At what biaxial strain in the (001) plane does the band gap of Hf3Si3N8 (C2) reach 2.273 eV within 0.006 eV? Runs with r2SCAN in VASP 6.6.1 settle this. Calculations are available only at -0.5, 0, +0.5 and +1 %, so the answer must be chosen from these settings.

A first calculation at +1 % yields 2.311 eV. A value above the target at the extreme first setting leaves only the settings on one side. Of these, 0 % comes next and yields 2.233 eV.

A straight line through the last two runs reaches the target near +0.51 %. The nearest available setting, +0.5 %, gives 2.270 eV. With this result inside the tolerance, the search stops.